Calculations with PET-OMAD-S, carried out in UPET, were used to determine the pressure at which the change in volume per atom of Li5BrCl4 (I4/mmm) equals -9.567 % within 0.700 %. Calculations are available only at the following settings: 4, 8, 12 and 16 GPa.

A first calculation at 12 GPa gives -19.768 %.
As the result falls short of the target and its dependence is not yet known, a further run is made at 16 GPa. It gives -23.506 %.
A straight line through the last two runs reaches the target at about 1.1 GPa. The nearest available setting is 4 GPa, which gives -9.193 %.
The result is close enough to -9.567 %, so no further runs are needed. The search took three runs.